I go through 10 crystals of space group P-6m2 that contain chlorine one by one, calculating the maximum zone-centre phonon frequency without LO shift with PBE in GPAW, until one is within 6.0 cm⁻¹ of 310.1 cm⁻¹.

From earlier calculations I already have the volume per atom of each candidate:

```
candidate     volume per atom (Å³)
RbBa2PCl2                     36.6
Cs3Br2Cl                      48.2
Na4NCl                        21.8
CsBa2PCl2                     38.1
Tl3ICl2                       37.6
Ag3BrCl2                      23.3
K3BrCl2                       33.9
KBa2PCl2                      35.3
Cs2Cd2Br3Cl3                  35.1
Li3BrCl2                      18.7
```

For crystals of space group P-6m2 that contain chlorine, earlier results suggest that the maximum zone-centre phonon frequency without LO shift is mostly lower where the volume per atom is larger. I pick candidates on that basis.

I begin with Cs3Br2Cl and get 119.6 cm⁻¹. That is below the target. I move to a smaller volume per atom and take Ag3BrCl2 (23.3 Å³), which gives 190.2 cm⁻¹. Below target, so I go to Li3BrCl2, with a smaller volume per atom of 18.7 Å³, and get 401.1 cm⁻¹. Linear estimate: a volume per atom of about 20.7 Å³. Among the remaining crystals Na4NCl comes closest at 21.8 Å³. It gives 308.8 cm⁻¹. It matches 310.1 cm⁻¹ within the tolerance, so this is the crystal I wanted.